At what biaxial strain in the (100) plane does Si3Ge (P-4m2) have a mean nearest-neighbour distance of 2.3956 Å, to within 0.0030 Å? I find out with calculations in LAMMPS, using Tersoff. Only the settings -3, -1.5, 0, +1.5 and +3 % are open to calculation.

The first run, at 0 %, gives 2.3670 Å. I next try +1.5 %, because the current value is too low and stretching a crystal usually moves its atoms apart. The run gives 2.3804 Å.

Drawing a straight line through the two latest results, I expect the target at roughly +3.2 %. The nearest setting I can use is +3 %. It gives 2.3943 Å. This meets the target of 2.3956 Å within the tolerance, so no further run is needed.